In this section I look for the biaxial strain in the (0001) plane that brings the volume per atom of TiVO3 (R-3) to 10.40 Å³, within 0.02 Å³, with calculations done in VASP at the PBE level. Only the settings -2, -1, 0, +1 and +2 % were available for the runs.

The search begins at 0 %, where the result is 10.30 Å³. Physics gives a clear hint here: stretching a crystal usually gives it more volume. With the value too low, the next setting to try was +2 %, and it produced 10.49 Å³. A straight line through the last two runs reaches the target at about +1.1 %, so the next run was made at the nearest available setting, +1 %, which gives 10.39 Å³. This meets the target: at +1 % the result is 10.39 Å³, after three runs in total.